This page records a search for the pressure at which the lattice parameter c of ZnPb2F6 (I4/mmm) comes to 15.59 Å, with a tolerance of 0.05 Å. All runs use optB88-vdW in SIESTA 5.4.2. The runs are restricted to 0, 2.5, 5 and 7.5 GPa. No other settings can be used.

The first run, at 0 GPa, gives 15.68 Å. The current value is too high. It is known that pressure usually shortens the lattice parameters, so 5 GPa is the sensible next step. The run at 5 GPa gives 15.19 Å. The target lies between the results at 0 GPa and 5 GPa, so the next run is at 2.5 GPa, in between. It gives 15.43 Å. None of the available settings is within the tolerance. The target, 15.59 Å, falls between the results for 0 GPa and 2.5 GPa, and these two are neighbours. Of the two, 0 GPa is closer, with 15.68 Å. Drawing a straight line between the two results gives about 0.9 GPa for the target.